To find the biaxial strain in the (001) plane at which Ti2SiGe (P2/m) has a maximum zone-centre phonon frequency without LO shift of 324 cm⁻¹ (within 2 cm⁻¹), calculations were run with PBE using CP2K. Within this data set, results can only be looked up at -1.5, 0, +1.5 and +3 %.

At 0 %, the first calculation gives 336 cm⁻¹.

Since the value is too high and the direction is not yet known, a second run is made at +1.5 %. The result is 324 cm⁻¹.

Since this falls within the tolerance, the search is complete.